The aim is to find the shear strain between [100] and [001] that brings the maximum zone-centre phonon frequency without LO shift of BaTiO3 (Amm2) to 518.33 cm⁻¹ within 0.90 cm⁻¹, using PBEsol calculations performed in VASP 6.6.1. The available runs are restricted to the settings 0, +1.12, +2.25 and +3.38 %.

At +2.25 %, the first run yields 524.85 cm⁻¹. As the value is too high and its dependence on the setting is not yet known, the next run is placed at +1.12 %. It gives 518.76 cm⁻¹. With this result the target of 518.33 cm⁻¹ is met within the tolerance, and the search ends.